## Picking a crystal by its surface energy from films with (10-10) faces

Which of these 12 films with (10-10) faces has a surface energy of 1.112 J/m², within 0.050 J/m²? We calculate the surface energy for one candidate at a time, using PBEsol in VASP 6.6.1. Earlier calculations give us the mean nearest-neighbour distance of every candidate, listed here:

```
candidate	crystal structure	film	mean nearest-neighbour distance (Å)
In(10-10)	hcp	14.5 Å	3.208
Mg5In(10-10)	P-62m	4.8 Å	3.103
Mg3Se2S(10-10)	P-3m1	13.1 Å	2.537
InBi(10-10)	NiAs type	3.6 Å	3.024
TiSi(10-10)	NiAs type	8.9 Å	2.496
ZnTe(10-10)	wurtzite	7.4 Å	2.562
Zr2HfN3(10-10)	P-3m1	11.1 Å	2.164
NaSnSb(10-10)	P6_3mc	3.7 Å	2.881
GaInO3(10-10)	P6_3/mmc	11.5 Å	1.972
Sr5Mg(10-10)	R32	6.0 Å	3.555
Pb3Te2Se(10-10)	P-3m1	7.8 Å	2.960
AlNi(10-10)	R-3m	4.7 Å	2.381
```

We can use a trend seen in earlier results for films with (10-10) faces. Those with a larger mean nearest-neighbour distance mostly have a lower surface energy, which tells us where to look.

Our first candidate, Sr5Mg(10-10), gives 0.377 J/m².

The value is below the target. We move to a smaller mean nearest-neighbour distance and pick Mg5In(10-10), with 3.103 Å, which gives 0.814 J/m².

The linear estimate from the last two results is a mean nearest-neighbour distance of about 2.795 Å. Among those left, NaSnSb(10-10) is nearest at 2.881 Å, and its result is 0.438 J/m².

Here the rule of thumb fails, since NaSnSb(10-10) gives a value further from the target. The mean nearest-neighbour distance is not all that matters, so we keep searching. Since the result is too low, the next candidate should have a smaller mean nearest-neighbour distance. We take Mg3Se2S(10-10) (2.537 Å) and get 1.106 J/m².

This crystal matches the target of 1.112 J/m², so we are done after four runs.